The question is at which strain along [0001] under uniaxial stress the volume per atom of HfTiTa2Nb2C6 (P3m1) reaches 10.936 Å³, within 0.010 Å³. Calculations with LDA in the unnamed code answer it. Calculations are available only at -1.2, 0, +1.2 and +2.4 %, so the answer must be chosen from these settings.

At -1.2 %, the starting point, the result is 10.734 Å³.
The value so far is too low. Since stretching a crystal usually gives it more volume, the next run uses 0 %, which gives 10.798 Å³.
The last two points, joined by a straight line, meet the target at roughly +2.6 %. The closest available setting is +2.4 %, with a result of 10.931 Å³.
The target of 10.936 Å³ is thereby reached within the tolerance, after three runs in total.